### Search among point defects in crystals that contain selenium for a given change in volume per atom

The task is to find which of 14 point defects in crystals that contain selenium has a change in volume per atom of -4.336 %, within 0.200 %. The change in volume per atom is calculated for one candidate at a time with PBE+D3(BJ) in GPAW. For each candidate, the distance to the site's neighbours is available from earlier work and is summarised here.

```
candidate    crystal structure                      defect  mean distance to neighbours (Å)
Ga2TeSe                  P-6m2                       25% I                             2.94
WMoTeSe3                  P3m1  Bi-doped, cell of 36 atoms                             2.88
Ga7InSe8                    Pm                    12.5% Cl                             2.79
MoTeSe                      Pm                      25% Sb                             2.97
WMoSe3S                   P3m1   P-doped, cell of 24 atoms                             2.43
Sn2Se3S                   P3m1   N-doped, cell of 24 atoms                             2.21
Hf2SeS3                   P3m1  Sb-doped, cell of 24 atoms                             2.92
Se5S                        C2  Sb-doped, cell of 36 atoms                             2.60
Ta3NbSe8                 P-6m2                     12.5% I                             2.81
NbMo3SeS7                 P3m1  Sb-doped, cell of 36 atoms                             2.94
In8Te3Se3S2               P3m1                    4.17% Si                             2.42
Mo4Te3Se2S3               P3m1  Bi-doped, cell of 36 atoms                             2.87
NbSeS                    P-6m2  Ta-doped, cell of 24 atoms                             2.47
TaWSe3S                   P3m1  As-doped, cell of 24 atoms                             2.64
```

The choice is guided by a trend seen in earlier results for point defects in crystals that contain selenium: where the distance to the site's neighbours is larger, the change in volume per atom is mostly larger as well.

The search began with Ga7InSe8 with 12.5% Cl. Its change in volume per atom came out as -0.020 %. The value lies above the target. The next calculation was for N-doped Sn2Se3S, which has a smaller distance to the site's neighbours (2.21 Å), and the result was -4.316 %. This identifies the crystal in question, and no further candidates were examined.